Using GPAW with PBE, candidates among 10 films that contain phosphorus are calculated one by one until one has an ionisation energy of 2.750 eV, within 0.100 eV.

From previous calculations, the band gap of each candidate is listed below.

| candidate | crystal structure | film | band gap (eV) |
|---|---|---|---|
| In4BiSbP2(11-20) | – | 9 Å, Bi at the surface | 0.8 |
| In3SbP2(11-20) | P3m1 | 8.7 Å | 0.9 |
| CaHfPN(11-20) | R3m | 3.5 Å | 1.9 |
| GaPO4(100) | I-4 | 10.0 Å | 3.2 |
| InP(10-10) | wurtzite | 14.6 Å | 0.9 |
| AlGa2AsP2(11-20) | P3m1 | 3.9 Å | 1.9 |
| K4ZnP2(11-20) | R-3m | 14.2 Å | 0.5 |
| Al3BP4(010) | Cm | 3.7 Å | 1.8 |
| ZnSiP2(110) | I-42d | 9.6 Å | 1.0 |
| Na3P(0001) | P6_3/mmc | 13.3 Å | 0.5 |

Among films that contain phosphorus, a larger band gap mostly goes with a higher ionisation energy, according to earlier results. The choice follows this.

Beginning with Al3BP4(010) gives 5.748 eV.

To bring the value down, Na3P(0001) is chosen (band gap 0.5 eV, smaller). Result: 2.659 eV.

This crystal fits the target, and the search ends after two runs.